This page records a search for the pressure that brings the lattice parameter c of HfWMo2N4 (P3m1) to 11.487 Å (tolerance 0.004 Å), using MACE-MPA-0 as implemented in MACE. The setting may take the values 0, 2.5, 5, 7.5 and 10 GPa and no others.

The first run, at 0 GPa, gives 11.538 Å. The result up to this point is too high. Given that pressure usually shortens the lattice parameters, the setting 2.5 GPa is taken next, and it gives 11.518 Å. The last two runs, joined by a straight line, point to approximately 6.4 GPa. At 7.5 GPa, the closest available setting, the value is 11.480 Å. The target lies between the results at 2.5 GPa and 7.5 GPa, so the next run is at 5 GPa, which gives 11.498 Å. The results for 5 GPa and 7.5 GPa, which are neighbours among the available settings, lie on opposite sides of 11.487 Å, and neither is within the tolerance. The closest result is that of 7.5 GPa, namely 11.480 Å. Drawing a straight line between the two results, the target is met at about 6.5 GPa.